We want a transverse strain of -0.4 % for CoNi2Si6 (Immm), within 0.1 %. The setting to change is the strain along [010] under uniaxial stress. All runs are r2SCAN calculations in the unnamed plane-wave code. The choice is limited to -2, -1, +1 and +2 %. A run at a setting in between is not possible.

At -1 %, the first run gives 0.4 %. The last run gives a value that is too high. The next setting follows from the fact that a crystal that is stretched in one direction usually shrinks across it. It is +2 %, and it gives -0.7 %. Fit a straight line to the last two points. It predicts the target at about +1.2 %. So we try +1 %, which gives -0.4 %. It is within the tolerance. So three runs were enough to reach the target.

Each run is shown below, in the order in which it was made.

```
strain (%)  transverse strain (%)
-1                            0.4
2                            -0.7
1                            -0.4
```